I looked for the strain along [100] under uniaxial stress that gives Be2SeS (I-42d) a volume per atom of 15.91 Å³, allowing 0.01 Å³ either way. The calculations use r2SCAN in VASP 6.6.1. The available runs cover -0.8, 0, +0.8 and +1.6 % and nothing in between.

The first run, at -0.8 %, gives 15.75 Å³. With the value too low, I used what is known from physics: stretching a crystal usually gives it more volume. That pointed me to +0.8 %, and the run gave 15.86 Å³. Drawing a straight line through the last two results puts the target at about +1.53 %. At +1.6 %, the nearest setting I can use, the result is 15.91 Å³. This result meets the target within the tolerance, and three runs were enough.